Calculations with PET-OMAD-S in UPET are used to find which of 14 crystals that contain aluminium reaches a bulk modulus of 157.2 GPa, within 5.0 GPa. We go through the candidates one by one. Earlier calculations give the formation energy of each candidate. The table below lists these values.

| candidate | structure | formation energy (eV/atom) |
|---|---|---|
| Al3Rh | Cu3Au type | -0.4947 |
| Al5Sb4P | R3m | -0.1614 |
| AlGa4As5 | R3m | -0.3343 |
| Al3Ga2Sb2As3 | Cm | -0.2431 |
| Al5Sb4As | R3m | -0.1594 |
| Al5As2P2N | R3m | -0.4663 |
| AlRh | NiAs type | -0.7629 |
| AlGaInAs3 | Cm | -0.3049 |
| Ti2Al2RhRu3 | P4/mmm | -0.7755 |
| Hf2Be2AlSb | P-6m2 | -0.2212 |
| Al6RhIr | P-6m2 | -0.4972 |
| AlBSbP | P3m1 | -0.0675 |
| Al10Sb3As2P5 | Pm | -0.3622 |
| Y3Sc2AlN6 | P3m1 | -1.7517 |

For crystals that contain aluminium, earlier results suggest a pattern. Where the formation energy is higher, the bulk modulus is mostly lower. We let this guide the search.

1. We begin with AlGaInAs3. Its bulk modulus comes out as 60.4 GPa.
2. The value is below the target. We therefore choose Ti2Al2RhRu3, which has a lower formation energy of -0.7755 eV/atom, and obtain 200.5 GPa.
3. A straight line through the last two results puts the target at a formation energy of about -0.6301 eV/atom. Of the crystals left, AlRh comes nearest, with -0.7629 eV/atom. It gives 170.7 GPa.
4. Too high. To bring the value down, we move to a higher formation energy. The next candidate is Al6RhIr with -0.4972 eV/atom, and it gives 156.7 GPa.

This is within the tolerance of the target, so this crystal is the one we were looking for.